**Matching a target entropy at 298 K within crystals that contain titanium**

Among 12 crystals that contain titanium, we look for one with an entropy at 298 K of 20.88 J/(K·mol of atoms) within 0.70 J/(K·mol of atoms), calculating candidates one at a time with PET-OMAD-S in UPET 0.3.1.

From earlier calculations, the candidates have the following mean nearest-neighbour distances.

| candidate | structure | mean nearest-neighbour distance (Å) |
|---|---|---|
| TiTaCu2 | Pmmm | 2.670 |
| TiTa3C4 | Pm-3m | 2.203 |
| Ti2Ag | I4/mmm | 2.804 |
| TiO2 | P2_1/c | 1.910 |
| TiTaC2 | R-3m | 2.177 |
| TiMo3 | Cmmm | 2.689 |
| Ti2CuRu | P4/mmm | 2.631 |
| TiSi | Pnma | 2.466 |
| TiAlCu | P3m1 | 2.647 |
| TiNbC2 | P-6m2 | 2.104 |
| TiSiC2 | P3m1 | 1.922 |
| Ti4Al3Cu | I4/mmm | 2.771 |

Previous results for crystals that contain titanium link a larger mean nearest-neighbour distance mostly to a higher entropy at 298 K, and the choice is based on this.

First, TiTaC2 is calculated, giving 16.82 J/(K·mol of atoms). Since the result is too low, we turn to a larger mean nearest-neighbour distance and take TiSi (2.466 Å). It gives 20.51 J/(K·mol of atoms). It is thus the crystal sought, identified after two runs.